The search varies the strain along [111] under uniaxial stress until the minimum optical phonon frequency of KH (rock salt) matches 485.8 cm⁻¹ within 0.8 cm⁻¹, using optB88-vdW in CP2K 2026.2. Runs are possible at -2, -1, +1 and +2 % only.

The initial setting is −2 %, and the result is 496.1 cm⁻¹. The first result, from a setting at the end of the range, lies above the target. The remaining settings all lie on one side, and the search picks +1 % from them. This run returns 486.2 cm⁻¹. The value falls within the tolerance of the target, which ends the search.